Which of these 9 crystals of space group I422 has an elastic constant C44 of 23.93 GPa, give or take 1.00 GPa? We go through them one by one, computing the elastic constant C44 with MACE-MPA-0 in MACE.

Each candidate's formation energy is already known from earlier calculations, and the table below lists them:

```
candidate  formation energy (eV/atom)
Al4CuAg                        −0.024
Zr4CoAu                        −0.284
Al4NiPt                        −0.617
AgAuPb4                        −0.035
Zr4CoAg                        −0.059
In4CuAu                        −0.083
MnFeSi4                        −0.251
Al4CuRu                        −0.390
Zr4CoCu                        −0.175
```

We lean on earlier results for crystals of space group I422 here, which show that those with a higher formation energy mostly have a lower elastic constant C44.

The first candidate is AgAuPb4, with an elastic constant C44 of 10.61 GPa.

Since that is too low, Zr4CoCu, with a lower formation energy of −0.175 eV/atom, is next. Result: 23.32 GPa.

So the search stops here, since this crystal is the one we were after, found after two runs.